The mean nearest-neighbour distance of Zr2Ti2Si3Ge (Pm) as a function of biaxial strain in the (100) plane

A series of PET-OMat-S calculations in UPET 0.3.1 was undertaken to establish the biaxial strain in the (100) plane at which the mean nearest-neighbour distance of Zr2Ti2Si3Ge (Pm) lies within 0.002 Å of 2.596 Å. The available settings are limited to -1.2, 0, +1.2 and +2.4 %, and calculations at intermediate values are not possible.

The initial run was made at 0 % and produced 2.566 Å.

The value obtained so far is too low. Since stretching a crystal usually moves its atoms apart, the next run was made at +2.4 %, which gives 2.595 Å. The tolerance is met, and the search is accordingly closed.